# Searching among crystals with the zinc-blende structure that contain arsenic for a chosen lattice parameter a

Among 10 crystals with the zinc-blende structure that contain arsenic, I looked for one with a lattice parameter a of 5.8638 Å within 0.0600 Å, calculating the lattice parameter a with PBE in VASP 6.6.1 for one candidate at a time.

The table below gives the known mean atomic mass of every candidate.

```
candidate  mean atomic mass (u)
PtAs                     135.00
CsAs                     103.92
AuAs                     135.95
NbAs                      83.91
InAs                      94.87
AsO                       45.46
BiAs                     141.95
BeAs                      41.97
SbAs                      98.34
BAs                       42.87
```

The choice of candidates was guided by earlier results for crystals with the zinc-blende structure that contain arsenic, in which a higher mean atomic mass was mostly accompanied by a larger lattice parameter a.

My first calculation was for InAs, giving 6.1886 Å.

The value exceeds the target. I therefore chose a candidate with a lower mean atomic mass, namely AsO (45.46 u), and obtained 5.0913 Å.

A linear estimate from the last two results places the target near a mean atomic mass of 80.24 u. The nearest remaining candidate is NbAs, with 83.91 u, which gave 5.8146 Å.

This agrees with 5.8638 Å within the tolerance, so no further candidates needed to be examined.